Suppose we need a crystal with a formation energy of -1.745 eV/atom, within 0.100 eV/atom, from a set of 9 crystals that contain hafnium. Calculations with PBE in SIESTA 5.4.2 are done for one candidate after another. The following table gives the volume per atom of the candidates, as found in earlier calculations.

\begin{tabular}{lr}
\hline
candidate & volume per atom (Å³) \\
\hline
ZrHfCo4Si4 (Cmmm) & 13.6 \\
HfSnS4 (P-4m2) & 21.9 \\
HfMoP2 (P-3m1) & 16.2 \\
HfSiO4 (P2\_1/c) & 10.3 \\
HfTi (CsCl type) & 19.7 \\
BaSrHf2O6 (Fm-3m) & 14.6 \\
Hf2CO (R-3m) & 12.5 \\
MgHfO3 (C2/m) & 12.9 \\
Hf3MoSi4 (Pm) & 16.5 \\
\hline
\end{tabular}

The choice is guided by a trend seen in earlier results for crystals that contain hafnium: a larger volume per atom mostly comes with a higher formation energy.

For HfSiO4, the first candidate, the result is -2.899 eV/atom. Since the result is too low, we move to ZrHfCo4Si4, whose volume per atom of 13.6 Å³ is larger. Its result is -0.764 eV/atom. The last two results, taken along a straight line, point to a volume per atom of about 12.1 Å³. Among those left, Hf2CO with 12.5 Å³ is nearest, and it gives -1.803 eV/atom. It matches the target of -1.745 eV/atom, and the search stops with this crystal.